At which strain along [001] under uniaxial stress does the volume per atom of TiVFe2 (P4/mmm) come to 11.974 Å³, within 0.007 Å³? We answered this with PBEsol calculations in VASP. Only 0, +1.2, +2.4 and +3.6 % are available as settings for the runs.

The first run, at 0 %, gives 11.880 Å³. The current result is too low. Because stretching a crystal usually gives it more volume, the search moved to +2.4 %, which gave 11.975 Å³. The result is close enough to 11.974 Å³, so no further runs were needed. From interpolation between the runs, we estimate that 11.974 Å³ is met exactly at about +2.37 %.